I ask which of 12 crystals of the WC type has a volume per atom of 27.4 Å³, within 0.7 Å³, and calculate the volume per atom for one candidate at a time with PET-OMAD-S in UPET.

I list the candidates with their mean atomic mass, which is known in advance.

<table>
<tr><th>candidate</th><th>mean atomic mass (u)</th></tr>
<tr><td>MoB</td><td>53</td></tr>
<tr><td>VN</td><td>32</td></tr>
<tr><td>LiPt</td><td>101</td></tr>
<tr><td>TaN</td><td>97</td></tr>
<tr><td>MgPt</td><td>110</td></tr>
<tr><td>TaSn</td><td>150</td></tr>
<tr><td>CuRu</td><td>82</td></tr>
<tr><td>NbN</td><td>53</td></tr>
<tr><td>CuPt</td><td>129</td></tr>
<tr><td>YN</td><td>51</td></tr>
<tr><td>VSe</td><td>65</td></tr>
<tr><td>PbTe</td><td>167</td></tr>
</table>

The choice is guided by a trend seen earlier for crystals of the WC type. Where the mean atomic mass is higher, the volume per atom is mostly larger as well.

1. A first calculation, for CuRu, gives a volume per atom of 12.6 Å³.
2. Since the result lies below the target, I choose a candidate with a higher mean atomic mass. It is PbTe (167 u), and the result is 33.8 Å³.
3. The linear estimate through the last two points is a mean atomic mass of 141 u. The nearest candidate still open is TaSn, with 150 u. The result is 27.8 Å³.

The search is complete after three runs, since this is the crystal sought.